For Zr2InCoNi (Cmmm), the biaxial strain in the (001) plane is varied until the density comes to 8.113 g/cm³ within 0.010 g/cm³, with each run calculated by PET-OMat-S in UPET. The available settings are -1.5, -0.75, 0, +0.75 and +1.5 %, and runs at settings in between are not possible.

A first run at 0 % comes out at 8.002 g/cm³.

The value so far is too low. Because stretching a crystal usually lowers its density, the next run uses -1.5 %, which gives 8.111 g/cm³. That is close enough to 8.113 g/cm³, and the search stops after two runs.